Using PBEsol in GPAW 26.7.0, we calculate the maximum zone-centre phonon frequency without LO shift of 11 crystals of two elements one by one until one reaches 225 cm⁻¹, within 20 cm⁻¹.

Values of the mean nearest-neighbour distance for all candidates, known from earlier calculations, are given here.

| candidate | mean nearest-neighbour distance (Å) |
|---|---|
| InBr (Cmcm) | 2.9811 |
| Na2S (antifluorite) | 2.8150 |
| Cu3Bi (Fm-3m) | 2.7299 |
| CoCu (R-3m) | 2.4646 |
| TaW3 (Cmmm) | 2.7264 |
| B6P (R-3m) | 1.7609 |
| LiAu (CsCl type) | 2.6732 |
| Co2Rh (CdI2 type) | 2.4773 |
| MnFe3 (P4/mmm) | 2.4146 |
| TiSi2 (fluorite) | 2.5463 |
| GaN (zinc blende) | 1.9745 |

Earlier data on crystals of two elements show a tendency that helps here. Those with a larger mean nearest-neighbour distance mostly have a lower maximum zone-centre phonon frequency without LO shift, and the next candidate is chosen accordingly.

The search starts with MnFe3, which gives 299 cm⁻¹. That is too high, so the next candidate has a larger mean nearest-neighbour distance: TiSi2, with 2.5463 Å. It gives 309 cm⁻¹. The result for TiSi2 moved away from the target, against the rule of thumb, so the mean nearest-neighbour distance is not all that counts. The search continues. Since the result lies above the target, we turn to a crystal with a larger mean nearest-neighbour distance. This is LiAu, at 2.6732 Å, and it gives 354 cm⁻¹. With LiAu the value moved away from the target. The mean nearest-neighbour distance is a useful guide but not a complete one, so we continue. Since the result lies above the target, we turn to a crystal with a larger mean nearest-neighbour distance. This is Na2S, at 2.8150 Å, and it gives 207 cm⁻¹. With this result the search is complete, and this is the crystal that was looked for.